I sought the biaxial strain in the (001) plane at which the mean nearest-neighbour distance of Sn7C (P-43m) comes to 2.5210 Å with a tolerance of 0.0010 Å, running PBE calculations in the unnamed plane-wave code at several settings. The available data are limited to the settings -4.5, -3, -1.5 and 0 %.

At -3 %, the starting point, the result is 2.5116 Å.

The search has so far produced a value that is too low. As stretching a crystal usually moves its atoms apart, the setting to try next is 0 %. Its result is 2.5294 Å.

From the last two runs, a linear estimate puts the target at roughly -1.4 %. At -1.5 %, the nearest available setting, the result is 2.5210 Å.

That is close enough to 2.5210 Å, and the search is complete.